### Which of the sulfur-doped crystals that contain tellurium has the wanted gap between filled and empty levels

Target: a gap between filled and empty levels of 1.8 eV, within 0.1 eV. Candidates: 11 sulfur-doped crystals that contain tellurium. Each is calculated in turn with r2SCAN, using VASP. Table: change in volume per atom for each candidate, from earlier calculations.

```
candidate    crystal structure                     defect  change in volume (%)
Ga3CuAs2Te2              P-4m2  S-doped, cell of 32 atoms                   0.5
Hg3Te2Se                 I-4m2  S-doped, cell of 30 atoms                  -0.8
Cd2TeSe                   P3m1  S-doped, cell of 36 atoms                  -0.7
Hg4Te3Se                 P-43m  S-doped, cell of 32 atoms                  -0.7
Rb2Te             antifluorite  S-doped, cell of 24 atoms                  -3.3
MgTe                       R3m  S-doped, cell of 24 atoms                  -3.3
Zn4TeSe3                 P-43m  S-doped, cell of 32 atoms                  -2.5
MgCdTe2                   P3m1  S-doped, cell of 36 atoms                  -1.9
Mg2BeCd2Te5                R3m  S-doped, cell of 30 atoms                  -2.6
PdTe2                     Pa-3  S-doped, cell of 24 atoms                  -1.6
Pb6Te5Se                  P2/m  S-doped, cell of 24 atoms                  -0.6
```

Earlier results for sulfur-doped crystals that contain tellurium show that those with a larger change in volume per atom mostly have a smaller gap between filled and empty levels. This guides the choice. S-doped Hg4Te3Se is calculated first and gives 0.0 eV. The value falls short of the target, so the choice moves to a smaller change in volume per atom. S-doped Mg2BeCd2Te5 (-2.6 %) gives 1.9 eV. S-doped Mg2BeCd2Te5 gives 1.9 eV and meets the target. In all, two runs were needed.